Control of maximum zone-centre phonon frequency without LO shift in CdGeO3 (R-3c) by biaxial strain in the (0001) plane

The task is to determine the biaxial strain in the (0001) plane at which the maximum zone-centre phonon frequency without LO shift of CdGeO3 (R-3c) reaches 723 cm⁻¹, within 4 cm⁻¹. This is addressed by calculations with PBEsol in VASP 6.6.1. Calculations are available only at the following settings: -2, -1, 0, +1 and +2 %.

The starting point is +2 %. The result there is 680 cm⁻¹. The first run, at the extreme setting, fell short of the target. The search is thus confined to one side, and the next run, at 0 %, gives 721 cm⁻¹. The result agrees with the target of 723 cm⁻¹ within the tolerance, so no further runs are needed.